### Among crystals that contain indium: a crystal with a target minimum direct gap

Here, 15 crystals that contain indium are candidates. One of them should have a minimum direct gap of 4.8 eV, within 0.1 eV. The candidates are calculated one by one with LAK, using VASP 6.6.1. Before these calculations, the structures had been relaxed with LDA.

For each candidate, the mean atomic mass is known in advance. The values are as follows.

```
candidate          mean atomic mass (u)
AlGaIn2O6 (Cm)                    42.23
ScIn3O6 (R3)                      48.54
ScAlInN3 (C2/m)                   38.13
VInPb2O6 (Amm2)                   67.62
Sc6InN7 (Immm)                    34.47
Ga7InSb8 (P3m1)                   98.56
Al3In3Sb5P (P3m1)                 88.77
GaInAs2 (R3m)                     83.60
Sc2AlInO6 (R3)                    32.77
Y6GaInN8 (C2/m)                   51.88
Ga7InN8 (P3m1)                    44.68
GaIn3As4 (P-43m)                  89.23
AlIn5As6 (P3m1)                   87.55
GaInS3 (Cm)                       56.14
AlIn3O6 (R3)                      46.74
```

For crystals that contain indium, earlier results indicate that a higher mean atomic mass mostly goes with a smaller minimum direct gap. The candidates are chosen with this in mind.

The search begins with Sc6InN7. It gives 1.1 eV.

The value is too low. The next candidate, Sc2AlInO6, has a lower mean atomic mass (32.77 u). For it, 4.8 eV is obtained.

The crystal sought has therefore been found.